The target is a band gap of 3.7 eV within 0.1 eV. Candidates are 10 crystals that contain lutetium, calculated successively with PBEsol in FLEUR. Structures were relaxed beforehand with PBE. The table gives the known mean atomic mass of every candidate.

| candidate | structure | mean atomic mass (u) |
|---|---|---|
| LuAgO2 | R-3m | 78.7 |
| LuClO | P4/nmm | 75.5 |
| LuHf | WC type | 176.7 |
| LuScO3 | P3m1 | 53.6 |
| Lu2Ga8Co | P4/mmm | 87.9 |
| Lu2VCrO6 | P4/mmm | 54.9 |
| LuScAl2O6 | P-3m1 | 37.0 |
| LuBi | rock salt | 192.0 |
| K2LuAgCl6 | Fm-3m | 57.4 |
| LuInAg2 | Heusler | 126.4 |

Earlier results show that crystals that contain lutetium with a higher mean atomic mass mostly have a smaller band gap. The selection follows this trend.

The calculation begins with Lu2Ga8Co and yields 0.0 eV. This is too low, so a crystal with a lower mean atomic mass follows: LuScO3 (53.6 u), giving 3.5 eV. Since the value lies below the target, we turn to LuScAl2O6, whose mean atomic mass is lower at 37.0 u. It gives 3.7 eV. With this result, the crystal matching 3.7 eV is found.